Target: a minimum direct gap of 0.6 eV, within 0.1 eV, among 9 crystals that contain sulfur. Each candidate is calculated in turn with r2SCAN in GPAW 26.7.0.

Earlier calculations give the mean nearest-neighbour distance for every candidate, as listed below.

```json
[
  {"candidate": "Zr2Si2SO7 (Cm)", "mean nearest-neighbour distance (Å)": 1.75},
  {"candidate": "Pb3Se2S (P-3m1)", "mean nearest-neighbour distance (Å)": 3.04},
  {"candidate": "NaS (P-62m)", "mean nearest-neighbour distance (Å)": 2.51},
  {"candidate": "AuSbS2 (R3m)", "mean nearest-neighbour distance (Å)": 2.52},
  {"candidate": "Cd4SeS3 (P-43m)", "mean nearest-neighbour distance (Å)": 2.56},
  {"candidate": "Na2HgS2 (I4/mmm)", "mean nearest-neighbour distance (Å)": 2.54},
  {"candidate": "Y2SO2 (P-3m1)", "mean nearest-neighbour distance (Å)": 2.38},
  {"candidate": "MgZnCd4S6 (P3m1)", "mean nearest-neighbour distance (Å)": 2.47},
  {"candidate": "LuScB2S6 (R-3)", "mean nearest-neighbour distance (Å)": 1.98}
]
```

For crystals that contain sulfur, earlier results link a larger mean nearest-neighbour distance to a smaller minimum direct gap in most cases. The choice of candidates follows that trend.

LuScB2S6 was calculated first and gives 2.4 eV. The value is above target. A larger mean nearest-neighbour distance should help, so Na2HgS2 (mean nearest-neighbour distance 2.54 Å) was run next and gives 2.2 eV. With the result too high, the search moves to Pb3Se2S, whose mean nearest-neighbour distance is 3.04 Å, a larger value. It yields 0.6 eV. That matches the target of 0.6 eV, and the search ends after three runs.